The question for MgZnCd3Te5 (Cm) is at which biaxial strain in the (001) plane its volume per atom reaches 32.93 Å³, within 0.06 Å³. I am answering it with r2SCAN calculations in VASP. Runs are possible only at -2, -1, 0, +1 and +2 %, so the answer has to come from these settings.

I started at 0 %, which gives 33.50 Å³. The value so far was too high. Since stretching a crystal usually gives it more volume, I moved to -1 %, on the side this points to, and obtained 33.19 Å³.

On a linear estimate through the last two runs, the target lies at about -1.8 %. I used -2 %, the nearest available, and obtained 32.89 Å³. That is close enough to the target of 32.93 Å³, and the search ends here.